The aim is to find the biaxial strain in the (001) plane that brings the band gap of KLaSiS4 (P2_1/m) to 3.79 eV, within 0.01 eV. This is done by a sequence of calculations with HSE06@PBE in GPAW. The geometries had been obtained in advance by relaxation with r2SCAN. The settings open to calculation are restricted to -1.2, 0, +1.2 and +2.4 %.

At -1.2 %, the first run yields 3.70 eV.

A value that is too low was obtained in the first run, which used the end point of the range of settings. The remaining settings all lie on one side of it, and 0 % is taken next. It gives 3.79 eV.

The deviation from the target of 3.79 eV is within the tolerance, so the search stops here, after two runs in all.